On the pressure required for a given lattice parameter b of Al12CuRu (Amm2)

The question considered here is which pressure gives Al12CuRu (Amm2) a lattice parameter b of 7.347 Å, to within 0.008 Å. It is answered with PBEsol calculations carried out in VASP. The set of settings at which calculations were possible is limited to 0, 2.5, 5 and 10 GPa.

The search begins at 0 GPa, where the value obtained is 7.509 Å. At this stage the result is too high. It is known that pressure usually shortens the lattice parameters, and the search therefore moves to 5 GPa. This setting gives 7.424 Å.

A linear estimate from the last two runs places the target near 9.5 GPa. The closest setting that can be used is 10 GPa, and there the value is 7.351 Å. This lies within the tolerance around the target of 7.347 Å, and the search ends after three runs.